The aim is to find the pressure at which the lattice parameter a of HgPb2Se3 (P-3m1) reaches 4.250 Å, to within 0.006 Å. Calculations with PBE in GPAW are used for this. The available settings are limited to 0, 1.5, 3 and 6 GPa.

At 0 GPa, the first result is 4.317 Å.

Current value: too high. As pressure usually shortens the lattice parameters, the search turns to 3 GPa, which returns 4.247 Å.

The result is close enough to the target, and no further runs are needed.

Interpolation between the runs puts exactly 4.250 Å at about 2.87 GPa.